This section seeks, among 12 crystals that contain cadmium, one whose density is 5.099 g/cm³ within 0.080 g/cm³. Each candidate is calculated in turn with PET-MAD-S 1.6 in UPET 0.3.1.

The mean atomic mass is already known for every candidate and is listed below.

| candidate | structure | mean atomic mass (u) |
|---|---|---|
| RbYCdN2 | P222 | 63.0 |
| Ba2Cd2BiAsF2 | P4mm | 102.7 |
| Cd6TeSe4S | Cm | 95.8 |
| Zn2Cd2SnTe5 | Cc | 111.2 |
| CdPtAs2 | R3m | 114.3 |
| Cd3HgTe3S | R3m | 119.1 |
| Cd4TeSeS2 | Pm | 90.0 |
| ZnCdSe2 | P-4m2 | 83.9 |
| Cd6Te3SeS2 | Cm | 100.0 |
| Cd2SeS | R-3m | 84.0 |
| Be2CdHgS4 | P3m1 | 57.4 |
| BaCdSn2 | Amm2 | 121.8 |

Among crystals that contain cadmium, a higher mean atomic mass has mostly gone with a higher density in earlier results, and the choice of candidates follows this.

First, CdPtAs2 is calculated, giving a density of 7.783 g/cm³.

The result is too high, so the next candidate should have a lower mean atomic mass: RbYCdN2, at 63.0 u, which gives 4.240 g/cm³.

From a straight line through the last two points, a mean atomic mass of about 75.4 u should meet the target. The nearest candidate left is ZnCdSe2, at 83.9 u, giving 5.439 g/cm³.

After three runs, the search ends without a match. Going by the results so far and the rule that guided the search, the wanted crystal should have a mean atomic mass between 63.0 u and 83.9 u, yet none of the untried candidates falls in that range. The closest result was that of ZnCdSe2, with 5.439 g/cm³.